### Band gap of Mg3Zn2O5 (C2/m) as a function of thickness of a film with (100) faces

Question: at which thickness of a film with (100) faces does the band gap of Mg3Zn2O5 (C2/m) reach 0.29 eV, within 0.01 eV? We answer this with PBEsol calculations in Quantum ESPRESSO. The list of possible settings is fixed: 4.3, 8.7, 13 and 17.3 Å. Runs at other settings are not possible.

The search begins at 13 Å, with a result of 0.26 eV. This is too low. One run does not show which way to go, so we try 4.3 Å next. It gives 0.15 eV. The last change made things worse. We turn around and run 17.3 Å, which gives 0.29 eV. The result falls within the tolerance. The search is done, with three runs in total.